The aim is to find the share of In replaced by Ga that brings the longitudinal speed of sound of ScIn3O6 (R3) to 6.65 km/s within 0.05 km/s, using PBE calculations performed in Quantum ESPRESSO 7.5. The available runs are restricted to the settings 0, 33.3, 66.7 and 100 %.

Starting at 0 %, the calculation returns 6.20 km/s. Because the initial run was made at the extreme setting and its value was too low, the search could continue in one direction only. At 66.7 % the value is 6.62 km/s. With this result the target of 6.65 km/s is met within the tolerance, and the search ends.